Matching a given formation energy among crystals of space group I4mm

Among 16 crystals of space group I4mm, the one with a formation energy of -0.642 eV/atom, within 0.080 eV/atom, is sought. Candidates are calculated one after another with r2SCAN, using GPAW.

For each candidate, the mean atomic mass is known in advance. The values are:

```
candidate      mean atomic mass (u)
LaGa3Cu                       82.33
CeCdCuO4                      54.30
Nb2VCN2                       46.13
TaNbWC3                       82.29
Ca4BiAs                       74.04
WSiGe                         94.85
LaRhGe3                       91.94
SrPd2GeAs                     89.60
AlWMo                        102.26
InCuAg                        95.41
LaRhSi3                       65.22
Hf2TiSnPb4O12                 77.22
SrAuSi3                       73.77
Sr4Bi3Sb4P                   124.62
SrNi2BiP                      88.99
InCu2Au2Bi                   140.81
```

For crystals of space group I4mm, a higher mean atomic mass has in earlier results usually been accompanied by a higher formation energy. The next candidate was selected accordingly.

For the first candidate, Nb2VCN2, the formation energy comes out as -0.998 eV/atom. The value falls short of the target. The next candidate therefore has a higher mean atomic mass: CeCdCuO4, at 54.30 u, which gives -1.986 eV/atom. The result for CeCdCuO4 moved away from the target, contrary to the rule of thumb, so the mean atomic mass does not alone determine the outcome. The search continues. Since the result is too low, AlWMo is chosen next for its higher mean atomic mass of 102.26 u. Its calculated value is -0.086 eV/atom. From the last two results, a linear estimate gives a mean atomic mass of roughly 88.23 u. The nearest remaining candidate, SrNi2BiP, has 88.99 u and gives -0.557 eV/atom. This result is too high, so a crystal with a lower mean atomic mass is taken next: LaGa3Cu, with 82.33 u. It gives -0.613 eV/atom. As the result lies within the tolerance, the search ended with this crystal.